## A wanted mean nearest-neighbour distance sought among crystals that contain selenium

The search concerns 8 crystals that contain selenium, of which one with a mean nearest-neighbour distance of 2.085 Å (within 0.020 Å) is wanted. Each mean nearest-neighbour distance is calculated separately with r2SCAN+D3(BJ) in VASP.

The mean atomic mass of each candidate is already known and is listed below.

| candidate | structure | mean atomic mass (u) |
|---|---|---|
| BiSb3Se6 | R3m | 104.8 |
| WMoTe2Se2 | Pm | 115.5 |
| ZnSeCl | P2_1/m | 59.9 |
| As2Te2Se | R-3m | 96.8 |
| TiWSe4 | Pmma | 91.3 |
| K3NaTeSeO6 | P3 | 36.9 |
| TiTeSe | P2_1/m | 84.8 |
| WMoTe2Se2 | P-6m2 | 115.5 |

It is known from earlier results for crystals that contain selenium that the mean nearest-neighbour distance is mostly larger when the mean atomic mass is higher. The search is directed accordingly.

As the first candidate, TiTeSe is calculated, and its mean nearest-neighbour distance comes out as 2.613 Å. The value lies above the target. The next candidate, K3NaTeSeO6, has a lower mean atomic mass (36.9 u) and yields 2.072 Å. This crystal matches the target of 2.085 Å, and the search is stopped.